We want the biaxial strain in the (001) plane that brings the in-plane stress of BaS (rock salt) to 1.06 GPa, give or take 0.10 GPa. Calculations with r2SCAN, run in VASP 6.6.1, are used to find it. The set-up allows -1, -0.5, +0.5 and +1 % only, so any answer has to come from one of these.

The first run, at +0.5 %, gives 0.54 GPa. +1 % was chosen next because more stretching needs more tensile stress and the last value was too low. It comes out at 1.04 GPa. This meets the target of 1.06 GPa to within the tolerance, and the search ends.